For In2Te3 (Imm2), the formation energy depends on share of Te replaced by S. The aim is a value of -0.36 eV/atom, within 0.01 eV/atom. The calculations are done with PBE in the unnamed plane-wave code. The settings at which a calculation may be performed are restricted to 0, 33.3, 66.7 and 100 %.

At 66.7 %, the first run yields -0.45 eV/atom.

Too low so far. One point cannot show the trend. The next run is at 33.3 %, and it gives -0.36 eV/atom.

The value is close enough to the target. No further runs are needed.